**The volume per atom of Cs2LiIrC6N6 (Fm-3m) as a function of biaxial strain in the (001) plane**

To establish the biaxial strain in the (001) plane that gives Cs2LiIrC6N6 (Fm-3m) a volume per atom of 19.722 Å³, within 0.050 Å³, a series of PBEsol calculations is run in VASP. Calculations are available only at 0, +1.2, +2.4 and +3.6 %.

The search begins at 0 %, where the result is 19.056 Å³. Because stretching a crystal usually gives it more volume, a value that is too low points to +1.2 % as the next setting. This run gives 19.383 Å³.

A linear estimate from the last two runs places the target at about +2.4 %. The run is made at +2.4 %, the nearest available setting, and gives 19.728 Å³. This satisfies the tolerance. The search therefore ends, having required three runs in total.